## Selecting a crystal from the crystals that contain palladium by its degree of spin polarisation near the Fermi level

We sought which of 8 crystals that contain palladium has a degree of spin polarisation near the Fermi level of 70.1 %, within 1.0 %, calculating the degree of spin polarisation near the Fermi level one candidate at a time with revTPSS in VASP. Earlier calculations provide the volume per atom for every candidate, as summarized below.

```
candidate,structure,volume per atom (Å³)
FePd,WC type,13.31
MnFeNiPd,P4mm,12.55
FePd,CsCl type,13.62
Fe3Co2Pd,P4/mmm,11.84
CoPd,WC type,12.81
NiPd,WC type,12.78
Fe3PdN,Pm-3m,11.15
Co2Cu4PdPt,P4mm,12.08
```

Among crystals that contain palladium, a larger volume per atom has mostly gone with a higher degree of spin polarisation near the Fermi level in earlier results, and the choice of candidates is guided by this.

The search starts with MnFeNiPd, which yields a degree of spin polarisation near the Fermi level of 53.0 %.

Since the result falls short of the target, we moved to a larger volume per atom and calculated FePd (CsCl type) (13.62 Å³), obtaining 82.3 %.

A linear estimate from the last two results places the target near a volume per atom of 13.17 Å³. The closest remaining candidate is FePd (WC type), with 13.31 Å³. It gives 70.1 %.

The search therefore ends with this crystal, which is the one that was sought.